The target is an entropy at 298 K of 40.3 J/(K·mol of atoms) (within 0.2 J/(K·mol of atoms)) for LaSb (rock salt). Calculations with PBEsol in VASP locate the required share of Sb replaced by As. Runs are available at 0, 25, 50, 75 and 100 % and at no intermediate values.

Initially, at 100 %, the value is 38.8 J/(K·mol of atoms). Here the first setting, taken from one end of the range, gave too low a result. Consequently, the search moves to 75 %, which gives 40.3 J/(K·mol of atoms). The result agrees with the target of 40.3 J/(K·mol of atoms) within the tolerance, and the search is complete.